Search among crystals that contain magnesium for a chosen mean nearest-neighbour distance

The aim is to find, among 12 crystals that contain magnesium, a crystal whose mean nearest-neighbour distance is 1.985 Å to within 0.040 Å. The mean nearest-neighbour distance was computed with PET-OMAD-S in UPET 0.3.1, one candidate at a time.

For all candidates, the mean atomic mass is already known. The values are given in the following table.

```json
[
  {"candidate": "Mg3Al2N4", "structure": "C2/c", "mean atomic mass (u)": 20.32},
  {"candidate": "Mg4Te2SeS", "structure": "Pm", "mean atomic mass (u)": 57.93},
  {"candidate": "MgSc2N", "structure": "P6_3/mmc", "mean atomic mass (u)": 32.06},
  {"candidate": "Mg2Zn3CdSe5S", "structure": "P3m1", "mean atomic mass (u)": 65.34},
  {"candidate": "MgSiGeSnN4", "structure": "Cm", "mean atomic mass (u)": 37.47},
  {"candidate": "MgSiN2", "structure": "Pna2_1", "mean atomic mass (u)": 20.10},
  {"candidate": "Mg3As2", "structure": "Pn-3m", "mean atomic mass (u)": 44.55},
  {"candidate": "MgTa2O6", "structure": "P4_2/mnm", "mean atomic mass (u)": 53.58},
  {"candidate": "MgZnCdS3", "structure": "C222_1", "mean atomic mass (u)": 49.71},
  {"candidate": "MgAg2", "structure": "C2/m", "mean atomic mass (u)": 80.02},
  {"candidate": "MgCdHgS3", "structure": "P3m1", "mean atomic mass (u)": 72.25},
  {"candidate": "BaSrMg4Sb4", "structure": "C2/m", "mean atomic mass (u)": 80.92}
]
```

Among crystals that contain magnesium, a higher mean atomic mass mostly goes with a larger mean nearest-neighbour distance, according to earlier results. This guides which candidate to try next. A first calculation for MgSiN2 gives 1.828 Å. The value lies below the target. A crystal with a higher mean atomic mass is therefore next: MgSc2N, whose mean atomic mass is 32.06 u. It gives 2.449 Å. Fitting a straight line to the last two results gives a mean atomic mass of about 23.12 u for the target. The next candidate is Mg3Al2N4 (20.32 u), the nearest one remaining, which gives 1.977 Å. That matches the target of 1.985 Å, so this is the crystal sought, found after three runs.